For 11 crystals that contain yttrium, PBE calculations in VASP determine the volume per atom one crystal at a time until one matches 14.50 Å³ within 0.60 Å³. Below, we list the mean atomic mass that is already known for each candidate.

<table>
<tr><th>candidate</th><th>mean atomic mass (u)</th></tr>
<tr><td>Li4Y3GaSe8 (R3m)</td><td>62.2</td></tr>
<tr><td>YMn8Zn3 (I4_1/amd)</td><td>60.4</td></tr>
<tr><td>YScAl2Ga4N8 (I-4m2)</td><td>36.2</td></tr>
<tr><td>YCrO4 (I4_1/a)</td><td>34.1</td></tr>
<tr><td>YNbO4 (Pmc2_1)</td><td>41.0</td></tr>
<tr><td>Y6GaNi2 (Immm)</td><td>80.1</td></tr>
<tr><td>Y6ScInN8 (C2/m)</td><td>50.3</td></tr>
<tr><td>YGa3N4 (C2/m)</td><td>44.3</td></tr>
<tr><td>LuY2Ni3Sb3 (P3m1)</td><td>99.3</td></tr>
<tr><td>YZr (WC type)</td><td>90.1</td></tr>
<tr><td>Y2In3BP6 (Cm)</td><td>59.9</td></tr>
</table>

The search draws on a trend from earlier results: crystals that contain yttrium with a higher mean atomic mass mostly have a larger volume per atom. We start with Y2In3BP6, whose volume per atom comes out as 24.08 Å³. The result exceeds the target. We pick YCrO4, with a lower mean atomic mass of 34.1 u, and obtain 11.99 Å³. A linear estimate from the last two results places the target near a mean atomic mass of 39.5 u. The closest remaining candidate is YNbO4, at 41.0 u, which yields 12.48 Å³. To raise the value, the next candidate is Y6ScInN8, with a higher mean atomic mass of 50.3 u. It gives 14.13 Å³. With this result inside the tolerance, the search is complete.